Runs with rigid-ion Morse in LAMMPS are used to find the share of Ge replaced by Si at which ZrGe3O8 (P2/m) reaches a lattice parameter c of 9.08 Å. A deviation of up to 0.02 Å is accepted. Calculations are available only at 0, 33.3, 66.7 and 100 %.

At 100 %, the first run gives 8.79 Å.

The first run used an extreme setting. Its value was too low. Only settings on one side remain. The next run uses 33.3 %. It gives 9.00 Å.

A linear estimate from the last two runs puts the target near 8 %. The closest setting that can be used is 0 %. The run there gives 9.09 Å.

The target of 9.08 Å is reached within the tolerance. The search ends after three runs.